# Identification of a crystal with the required mean nearest-neighbour distance among crystals of space group R-3m

The mean nearest-neighbour distance is calculated with vdW-DF-C09 in SIESTA 5.4.2 for one candidate at a time, until one of 15 crystals of space group R-3m gives 2.29 Å within 0.05 Å. Known values of the mean atomic mass for all candidates are as follows.

| candidate | mean atomic mass (u) |
|---|---|
| GaSb | 95.7 |
| Y2Sc3N5 | 38.3 |
| LiSbBr4 | 74.7 |
| SrHgO2 | 80.1 |
| CoPtO2 | 71.5 |
| Ti5C2N3 | 30.5 |
| CsLaSe2 | 107.4 |
| LiCoO2 | 24.5 |
| KYSe2 | 71.5 |
| InSb | 118.3 |
| Bi2S3 | 102.8 |
| MoS2 | 53.4 |
| ScCl | 40.2 |
| GaCl | 52.6 |
| Bi | 209.0 |

Earlier results for crystals of space group R-3m show that those with a higher mean atomic mass mostly have a larger mean nearest-neighbour distance. This is used to guide the choice of candidates.

CsLaSe2 is calculated first, giving 3.16 Å. The result is too high. LiCoO2, whose mean atomic mass is lower at 24.5 u, follows and gives 1.96 Å. A linear estimate from the last two results places the target near a mean atomic mass of 47.3 u. The closest remaining candidate, GaCl at 52.6 u, yields 2.65 Å. A straight line through the last two points meets the target at a mean atomic mass of about 37.9 u. The nearest remaining crystal is Y2Sc3N5 (38.3 u), which gives 2.31 Å. The search among the crystals ends here, since this one fulfils the condition.